We sought the share of In replaced by Bi at which InAgO2 (R-3m) had a mean nearest-neighbour distance of 2.1106 Å, within 0.0020 Å, and answered the question with PBEsol in the unnamed code. Only the settings 0, 33.3, 66.7 and 100 % were open to calculation.

A first run was made at 100 %. It gave 2.1216 Å. The first run used the extreme setting at one end of the available range, and its value was already too high. Only settings on one side of it could therefore bring the value down, and the next run used 66.7 %, which gave 2.1114 Å. It fell within the tolerance, so the search stopped at this point.